Target: volume per atom of V3Sb2 (R-3m) equal to 17.68 Å³ ± 0.06 Å³, varying the share of Sb replaced by Bi. Method: PBEsol, run in VASP. Calculations are available only at the following settings: 0, 25, 50, 75 and 100 %.

The search begins at 25 %, where the value obtained is 17.50 Å³.

Since the result lies below the target and one run fixes no direction, a further run is made at 50 %. It yields 17.68 Å³.

The result lies within the tolerance, so the search ends here.